**Screening crystals of space group I-42m by elastic constant C33**

This search covers 9 crystals of space group I-42m. The target is an elastic constant C33 of 124.8 GPa, within 3.0 GPa. We run PET-MAD-S 1.6 in UPET for one candidate at a time.

Earlier calculations provide one more number per candidate, the volume per atom. See the table.

\begin{tabular}{lr}
\hline
candidate & volume per atom (Å³) \\
\hline
HfBeAg2S4 & 21.2 \\
Cu3AsS4 & 18.2 \\
MgZn3Se4 & 23.6 \\
Cu2HgPbS4 & 22.2 \\
CdAg2SiS4 & 22.3 \\
Be2AlCuS4 & 16.4 \\
TiAg4Se4 & 25.0 \\
TiTl2CdTe4 & 32.8 \\
Mg2GaAgS4 & 22.1 \\
\hline
\end{tabular}

Which candidate comes next? For crystals of space group I-42m, earlier results help. A larger volume per atom there mostly means a lower elastic constant C33.

We start with TiAg4Se4. Its elastic constant C33 comes out as 50.9 GPa.

This is too low. So we pick a crystal with a smaller volume per atom: Be2AlCuS4, with 16.4 Å³. It gives 135.8 GPa.

The linear estimate for the volume per atom is about 17.5 Å³. No crystal left matches it exactly. Cu3AsS4 comes closest with 18.2 Å³ and gives 105.2 GPa.

Result of the search: none. The wanted crystal should have a volume per atom above 16.4 Å³ and below 18.2 Å³. This follows from the search rule and the results so far. But no candidate we have not yet tried is in that range. The closest we got was 135.8 GPa, for Be2AlCuS4.